# Control of band gap in Al8As5P3 (Pm) by strain along [001] under uniaxial stress

In this example, runs with LDA in GPAW 26.7.0 are made at different settings of strain along [001] under uniaxial stress until the band gap of Al8As5P3 (Pm) lies within 0.030 eV of 1.012 eV. The structures used here come from an earlier relaxation with PBEsol. Calculations are available only at the following settings: -3.6, -2.4, -1.2 and 0 %.

At 0 %, the starting point, the result is 1.196 eV. An extreme setting was used first, and the value it produced is above the target. Because no setting lies further out, the search proceeds inward to -1.2 %, which gives 1.192 eV. The change was in the right direction but too small. Going on to -2.4 % gives 1.080 eV. A linear estimate gives about -3.1 %. The next run uses the nearest available setting, -3.6 %, and yields 0.951 eV. The target of 1.012 eV falls between the results of two adjacent settings, -3.6 % and -2.4 %. Both miss the tolerance. The nearer result belongs to -3.6 % and is 0.951 eV. On a straight line between the two results, the target is reached at about -3.0 %.